Task: find the biaxial strain in the (100) plane that gave BaTiO3 (Amm2) a maximum zone-centre phonon frequency without LO shift of 524 cm⁻¹, to within 3 cm⁻¹. The calculations were done with PBE in Quantum ESPRESSO. Calculations were limited to the settings -2.4, -1.2, 0, +1.2 and +2.4 %.

At 0 %, the first calculation gave 553 cm⁻¹. The value was too high. Since one run could not tell us the direction, we tried +1.2 % next and obtained 572 cm⁻¹.

That step moved away from the target, so we turned to -2.4 %, on the other side, and obtained 522 cm⁻¹. This fell within the tolerance, so the search was complete after three runs.